In search of the right biaxial strain in the (100) plane: the strain normal to the plane of AlGa7As8 (Cm)

At which biaxial strain in the (100) plane does the strain normal to the plane of AlGa7As8 (Cm) reach 1.08 %, within 0.10 %? Calculations with GFN1-xTB in tblite 0.8.0 are used to answer this question. Within this study, a crystal can be computed at -2, -1, +1 and +2 % only.

Starting at +1 % gives a value of -0.70 %. It is well established that a crystal that is stretched in a plane usually gets thinner across it. As the current result was too low, the setting -1 % was the sensible next choice, and it returned 0.51 %. A straight line through the last two runs reaches the target at about -1.9 %. The nearest available setting is -2 %, which gives 1.12 %. With this result inside the tolerance, the search is complete after three runs.